A scan over the strain along [001] under uniaxial stress to reach a wanted minimum direct gap for ZnPdP4 (Pc)

Our aim is a minimum direct gap of 1.400 eV for ZnPdP4 (Pc), within 0.004 eV. The setting to vary is the strain along [001] under uniaxial stress, and each run is an HSE06@PBE calculation in GPAW 26.7.0. The crystal structures were relaxed beforehand with PBEsol. Runs can be done at -3, -2, -1 and 0 %, but not at any setting in between or beyond.

The search begins at 0 %, with a result of 1.418 eV. The value from the first run, taken at one end of the settings, is too high. Settings on one side are all that is left to try. Next comes -2 %, giving 1.378 eV. A linear estimate from the last two runs points to about -0.9 %. We use -1 %, the nearest setting we can run, and obtain 1.399 eV. This lies within the tolerance, and we stop here after three runs.